Among 8 crystals that contain tellurium, we look for an effective hole mass of 0.463 mₑ, allowing 0.010 mₑ. Candidates are calculated one after another with TASK in GPAW 26.7.0. The geometries used here come from earlier relaxations with HSE06.

Earlier calculations provide the following minimum direct gaps for the candidates.

```
candidate	structure	minimum direct gap (eV)
Mg5TeSe4	I4/m	3.9
CdCuAgSiTe4	I-4	1.1
Ca5TeSe4	I4/m	3.7
ZnTe	wurtzite	2.6
Ba5TeSe4	I4/m	3.4
SnPb5Te6	C2/m	1.3
ZnTe	P6_422	1.5
GaCuTe2	I-42d	1.1
```

In earlier results for crystals that contain tellurium, candidates with a larger minimum direct gap were mostly those with a larger effective hole mass. This informs which one we try next. SnPb5Te6 comes first, and its effective hole mass is 0.127 mₑ. The result is below the target. Next is Mg5TeSe4, with a larger minimum direct gap of 3.9 eV, giving 0.470 mₑ. This is the crystal we were after, which completes the search.